Picking a crystal with a set effective electron mass from crystals that contain cadmium

To find a crystal among 15 crystals that contain cadmium with an effective electron mass of 0.25 mₑ (within 0.02 mₑ), I calculated candidates one at a time using PBE in GPAW.

Here is the band gap for each candidate, taken from earlier calculations:

| candidate | band gap (eV) |
|---|---|
| Li6CdCl8 (Fm-3m) | 4.197 |
| Ba3Mg2CdB3O9F3 (R3) | 3.534 |
| Mg3ZnCdO5 (P2/m) | 2.047 |
| Zn2Cd3HgS6 (P3m1) | 0.755 |
| MgZn4CdSe2S4 (C222) | 1.598 |
| HfCdCu2O4 (C2/m) | 1.214 |
| Cr2CdS4 (spinel) | 0.510 |
| ZnAl4CdO8 (F-43m) | 3.097 |
| ZnCdGeO4 (Pmma) | 0.602 |
| MgZnCd6Hg2Te10 (Pm) | 0.327 |
| MgZn2CdSe4 (P3m1) | 0.900 |
| ZnCd3Se4 (P-43m) | 0.619 |
| ZnCdSn2O6 (Cm) | 1.077 |
| Be2CdHgTe4 (P3m1) | 0.812 |
| BaCd2AsP (P4mm) | 0.345 |

Among crystals that contain cadmium, a larger band gap mostly goes with a larger effective electron mass, at least in earlier results. That is a useful guide here.

Starting with Li6CdCl8, the result is 0.49 mₑ. Too high. Moving to a smaller band gap, the next candidate is ZnAl4CdO8 at 3.097 eV, giving 0.32 mₑ. To bring the value down, Mg3ZnCdO5 is next, as its band gap is smaller (2.047 eV). The result is 0.26 mₑ. This crystal matches 0.25 mₑ within tolerance, which ends the search.